The change in volume per atom of NaBiS2 (P4/mmm) is to be brought to -2.9 %, within 0.2 %, by choosing the pressure. Each run is an r2SCAN calculation in GPAW 26.7.0. Restrict the search to 1, 2, 3 and 4 GPa, since these are the only settings at which runs can be carried out.

A first calculation at 4 GPa yields -5.5 %.

Since the first run was already at an end of the range and came out too low, all remaining settings lie on one side. 2 GPa is next and gives -3.0 %.

That is close enough to the target, so we stop here.